The search looks among 11 crystals of space group I-42m for one with a band gap of 0.4 eV, within 0.1 eV. Each candidate is calculated in turn with PBE in the unnamed code.

For each candidate, the formation energy was calculated earlier. These values appear below.

```
candidate   formation energy (eV/atom)
Zr2HfSnO8                        -2.92
MgBe3O4                          -2.61
SrSn2PbO6                        -1.77
CdCu2GeSe4                       -0.34
Si3Ge4Sn                          0.06
Be3HgO4                          -1.84
ZrHf2SnSe8                       -0.88
HfSn3O8                          -1.95
HfNb3S8                          -0.78
ZrHf2SnO8                        -2.92
ZrHf2SnS8                        -1.10
```

Earlier results for crystals of space group I-42m show that those with a higher formation energy mostly have a smaller band gap. This trend guided the choice of candidates.

The first calculation, for HfSn3O8, gives 1.6 eV.

This is too high. A crystal with a higher formation energy is next. This is ZrHf2SnSe8, with a formation energy of -0.88 eV/atom. It gives 0.4 eV.

The crystal meets the condition. The search took two runs.